The strain along [110] under uniaxial stress needed for a given minimum direct gap of SnSO (P2_13)

At which strain along [110] under uniaxial stress does the minimum direct gap of SnSO (P2_13) reach 1.202 eV, within 0.005 eV? Calculations with B3LYP in the unnamed plane-wave code answer the question. The calculations start from structures that had already been relaxed with PBE. Calculations are available only at 0, +1, +2 and +3 %.

The search begins at 0 %, which gives 1.168 eV. The search began at the end of the range of settings, where the result came out too low. This leaves settings on one side only. With +1 % the calculation gives 1.170 eV. The value came closer but not close enough, so the search continues further, at +2 %. It gives 1.205 eV. This meets the target of 1.202 eV within the tolerance, which ends the search. To hit exactly 1.202 eV, interpolation between the runs suggests a setting of about +1.91 %.